**Selecting, from crystals of space group R-3m, a crystal of given elastic constant C44**

Which of 10 crystals of space group R-3m has an elastic constant C44 of 28.7 GPa, within a tolerance of 2.0 GPa? To answer this, the elastic constant C44 of individual candidates is calculated in turn with SevenNet-0 in SevenNet.

The volume per atom of each candidate is known from earlier calculations and is listed in the following table.

```
candidate	volume per atom (Å³)
CdPtF6	17.10
Nb7Cu6	15.16
Mg6ZnS7	17.65
AlPd	15.29
YGa4N5	10.82
Ti4CrN5	9.60
VNi4Si10	13.74
Zn2Al3GaO8	10.02
Zr3Ge3N8	12.13
ScAuTe2	33.27
```

In selecting candidates, use is made of the observation, based on earlier results for crystals of space group R-3m, that a larger volume per atom is mostly associated with a lower elastic constant C44.

1. The calculation for YGa4N5, taken first, gives 73.0 GPa.
2. To lower the result, a candidate with a larger volume per atom is selected, namely Mg6ZnS7 (17.65 Å³). It yields 29.4 GPa.

The result matches the target of 28.7 GPa within the tolerance, so this crystal is identified as the one sought.